The aim here is to find the share of Br replaced by I at which CsBr (CsCl type) has a lattice parameter a of 4.39 Å, to within 0.01 Å. The runs were done with PBEsol in VASP 6.6.1. Calculations are available only at the following settings: 0, 25, 50, 75 and 100 %.

The first run, at 25 %, gives 4.33 Å. That is too low, and one run alone does not show which way to move, so a second run was made at 75 %. It gives 4.46 Å. From the last two runs, a linear estimate places the target at about 48 %. At 50 %, the closest available setting, the result is 4.39 Å. This is within the tolerance of the target, so the search stops here after three runs.